The question for this entry: which of 14 crystals of space group P2_1/m has a maximum zone-centre phonon frequency without LO shift of 460.93 cm⁻¹, within 30.00 cm⁻¹? We calculate the maximum zone-centre phonon frequency without LO shift with PBEsol in VASP 6.6.1, one candidate at a time.

The candidates and their known mean atomic mass are listed in the table below.

| candidate | mean atomic mass (u) |
|---|---|
| LuScO3 | 53.58 |
| HfTiS4 | 59.10 |
| MnRuP2 | 54.49 |
| KClO3 | 24.51 |
| BaSeO3 | 52.86 |
| BaSO3 | 43.48 |
| SrSO3 | 33.54 |
| MgZnCdO3 | 41.68 |
| TiW | 115.85 |
| TiPdSi2 | 52.61 |
| PbSO3 | 57.45 |
| Sb2TeSeS | 96.43 |
| CuBiO2 | 76.13 |
| Al2CuAu | 78.62 |

Earlier results for crystals of space group P2_1/m show that those with a higher mean atomic mass mostly have a lower maximum zone-centre phonon frequency without LO shift. We use this to guide the choice among the candidates.

1. For TiW, the first candidate, the maximum zone-centre phonon frequency without LO shift is 265.18 cm⁻¹.
2. To bring the value up we choose a lower mean atomic mass: Sb2TeSeS has 96.43 u and gives 249.10 cm⁻¹.
3. With Sb2TeSeS we went further from the target instead of closer. The mean atomic mass clearly does not decide everything, but we continue. Since we fell short, we look for a lower mean atomic mass. Al2CuAu, at 78.62 u, gives 358.02 cm⁻¹.
4. The linear estimate says a mean atomic mass of about 61.79 u. We pick HfTiS4, whose mean atomic mass of 59.10 u is the closest available, and obtain 357.12 cm⁻¹.
5. The result for HfTiS4 moved away from the target, against the rule of thumb, so the mean atomic mass is not all that counts. We carry on with the search. To bring the value up we choose a lower mean atomic mass: TiPdSi2 has 52.61 u and gives 449.90 cm⁻¹.

That meets the target of 460.93 cm⁻¹ within the tolerance, and the search stops here.